# Search among crystals that contain aluminium for a given formation energy

Target: a formation energy of −0.895 eV/atom, within 0.100 eV/atom, among 15 crystals that contain aluminium. Each candidate is calculated separately with PBE in Quantum ESPRESSO. Earlier calculations give the following values of the mean nearest-neighbour distance for the candidates.

```
candidate  structure  mean nearest-neighbour distance (Å)
TaAl4W          Imma                                 2.71
Al5InAs5P         Cm                                 2.46
Hf2AlNi2      P4/mbm                                 2.60
Al5GaP6         Pmm2                                 2.38
Al3InN4         P3m1                                 1.93
TaAlC2          R-3m                                 2.19
NbAl            R-3m                                 2.89
ScAlO3           R32                                 1.97
LaAlGe        I4_1md                                 2.75
Al2CuAg        P-6m2                                 2.65
Al12W           Im-3                                 2.74
LaLuAl2O6     P4/mmm                                 2.01
AlIn2As3       P-3m1                                 2.76
AlCd3          P-6m2                                 3.00
ScAlGa2O6      P-6m2                                 1.97
```

Earlier results for crystals that contain aluminium show that those with a larger mean nearest-neighbour distance mostly have a higher formation energy. This guides the choice of candidates.

The first candidate is Al5GaP6. Its formation energy comes out as −0.600 eV/atom. Too high. Moving to a smaller mean nearest-neighbour distance, TaAlC2 (2.19 Å) is calculated next and gives −0.149 eV/atom. The result for TaAlC2 moved away from the target, against the rule of thumb. The mean nearest-neighbour distance is therefore not all that counts. The search continues. Since the result exceeds the target, the search turns to Al3InN4, whose mean nearest-neighbour distance is smaller, at 1.93 Å. Its result is −0.928 eV/atom. This meets the target within the tolerance, and the search among the crystals ends here.